At what share of Sb replaced by As does the mean nearest-neighbour distance of Al2InB3Sb6 (Cm) come to 2.1845 Å, within 0.0060 Å? Calculations with PBEsol in the unnamed plane-wave code answer this. The available settings are limited to 0, 16.7, 50, 83.3 and 100 %.

The first run, at 50 %, gives 2.2849 Å.

Since the value is too high and one run shows no direction, we add a run at 100 %. It comes out at 2.1870 Å. The result is close enough to the target, so we are done after two runs.